# Elemental crystals: looking for a chosen Young's modulus

Among 11 elemental crystals, we want one whose Young's modulus comes to 1092.92 GPa, within 20.00 GPa. Calculations run one candidate at a time with MACE-MPA-0 in MACE.

We already have the mean nearest-neighbour distance for all candidates from earlier calculations. Here they are:

| candidate | structure | mean nearest-neighbour distance (Å) |
|---|---|---|
| Ru | hcp | 2.67 |
| Hf | P6/mmm | 2.96 |
| Zr | fcc | 3.21 |
| Si | diamond | 2.37 |
| Fe | hcp | 2.41 |
| Sn | Pm-3m | 3.08 |
| Fe | fcc | 2.44 |
| Be | hcp | 2.20 |
| Hf | fcc | 3.16 |
| C | Ia-3 | 1.46 |
| La | fcc | 3.73 |

Past results for elemental crystals point the way: a larger mean nearest-neighbour distance has mostly come with a lower Young's modulus, and the choice follows from that.

The search begins with Fe (fcc). Its Young's modulus is 162.26 GPa. That is too low, so a crystal with a smaller mean nearest-neighbour distance is next: C, whose mean nearest-neighbour distance is 1.46 Å. It gives 1082.41 GPa. This crystal meets the requirement, which finishes the search after two runs.